Adjusting the lattice parameter b of ZrO2 (C2/m) by share of Zr replaced by Y

For ZrO2 (C2/m), the task is to locate the share of Zr replaced by Y that gives a lattice parameter b of 4.0287 Å, with a tolerance of 0.0030 Å. The runs are done with PBE in VASP 6.6.1. Runs exist for 0, 8.33, 12.5 and 25 % and for no other settings, so the question has to be answered on this grid.

At 25 %, the starting point, the result is 4.0744 Å. Since the first run, made at the end of the range, gave a value that was too high, every setting that could lower it lies on the same side. We take 8.33 % next and find 4.0286 Å. This agrees with the target within the tolerance, which concludes the search. An interpolation between the runs suggests that the value would be exactly 4.0287 Å at about 8.37 %.